The aim is to find, among 9 crystals that contain zinc, a crystal whose longitudinal speed of sound is 6.64 km/s within 0.08 km/s. We use SevenNet-l3i5+D3(BJ) in SevenNet 0.13.0 and calculate one candidate at a time.

Here are the mean nearest-neighbour distances of the candidates, from calculations done before.

| candidate | mean nearest-neighbour distance (Å) |
|---|---|
| Sc3Zn2AlO8 (R-3m) | 1.9948 |
| ZnCdGe2O6 (R3) | 1.9407 |
| HfZn2SnO6 (R3) | 2.0137 |
| HfZn2SiO6 (R3) | 1.8718 |
| ScZnInO4 (R3m) | 2.0403 |
| MgZnAlGa3O8 (R3m) | 1.9585 |
| ZnInTlO4 (R3m) | 2.0989 |
| HfZn2PbO6 (R3) | 2.0349 |
| HfZn2GeO6 (R3) | 1.9494 |

The choice is guided by a trend seen in earlier results for crystals that contain zinc: a larger mean nearest-neighbour distance mostly means a lower longitudinal speed of sound.

1. Our first choice is HfZn2PbO6, with a result of 5.21 km/s.
2. This is too low, so we go to a crystal with a smaller mean nearest-neighbour distance: ZnCdGe2O6, whose mean nearest-neighbour distance is 1.9407 Å. It gives 6.65 km/s.

This crystal meets the target of 6.64 km/s, so the search stops after two runs.